## InN (wurtzite): choosing the thickness of a film with (10-10) faces to reach a given minimum direct gap

The question here is at which thickness of a film with (10-10) faces the minimum direct gap of InN (wurtzite) reaches 0.844 eV, within 0.030 eV. I answered it with HSE06 calculations in the unnamed code. The structures used here had previously been relaxed with PBE. I could run the calculations only at the following settings: 6.2, 9.3, 12.4 and 15.5 Å.

A first run at 9.3 Å resulted in 0.968 eV. The result lay above the target, and with only one run the direction was unclear. A run at 12.4 Å gave 0.833 eV. Since this value lies within the tolerance, no further runs were needed, and the search took two runs in total.